We calculate the elastic constant C13 of 10 crystals of space group P6_3/mmc one after another, with PET-OMat-S in UPET, until one lands within 5.0 GPa of 94.2 GPa. Earlier calculations supply the mean nearest-neighbour distances listed here for all candidates.

| candidate | mean nearest-neighbour distance (Å) |
|---|---|
| MgAgN | 2.314 |
| Na2SnPb | 3.166 |
| Ti3TaC2 | 2.260 |
| Zr2VC | 2.457 |
| ScMoC2 | 2.202 |
| Ni3Pd | 2.515 |
| CrFeGe | 2.473 |
| Ba3AgN | 2.959 |
| BaZrS3 | 2.747 |
| RbBiTe2 | 3.320 |

For crystals of space group P6_3/mmc, earlier results link a larger mean nearest-neighbour distance to a lower elastic constant C13 in most cases. The search uses this to pick candidates.

The candidate Zr2VC goes first and gives 78.3 GPa. The value is too low. Next comes MgAgN, with a smaller mean nearest-neighbour distance of 2.314 Å, and it gives 44.0 GPa. Contrary to the guide, the result for MgAgN drifts from the target. The mean nearest-neighbour distance is only part of the picture. Since the value is too low, we choose ScMoC2, whose mean nearest-neighbour distance is smaller at 2.202 Å. Its result is 147.6 GPa. From a straight line through the last two points, the target falls at a mean nearest-neighbour distance of about 2.260 Å. We take Ti3TaC2 (2.260 Å), the nearest one left, and get 92.4 GPa. This crystal meets the target of 94.2 GPa. The search ends after four runs.